Among 9 crystals that contain aluminium, one with an effective hole mass of 1.13 mₑ, within 0.04 mₑ, was sought. Each candidate was calculated in turn with BLYP in Quantum ESPRESSO. Relaxed structures were taken from prior PBEsol calculations.

The band gap of each candidate was known from earlier calculations and is listed below.

```
candidate     structure  band gap (eV)
Al3In3SbAs4P         Cm            0.7
Al6SbAs4P            Cm            1.6
Al4SbAs3             Cm            1.1
ScAl2BiO6         I-42m            2.8
Sc3Al2InN6         P3m1            2.2
Al2GaInN4          P3m1            1.4
Y3Al2InN6          P3m1            1.5
Al2Ga3InN6         P3m1            1.2
ScAl2In3N6           Cm            1.3
```

In earlier results for crystals that contain aluminium, those with a larger band gap mostly also had a larger effective hole mass, and this trend guided the search.

The first candidate was Al3In3SbAs4P, with an effective hole mass of 0.18 mₑ.

This was too low, so a crystal with a larger band gap came next: Sc3Al2InN6, with a band gap of 2.2 eV. It gave 0.92 mₑ.

From the last two results, a straight line pointed to a band gap of about 2.6 eV. The remaining crystal closest to this was ScAl2BiO6, with 2.8 eV. Its result was 1.13 mₑ.

With this, the crystal matching 1.13 mₑ had been found, after three runs.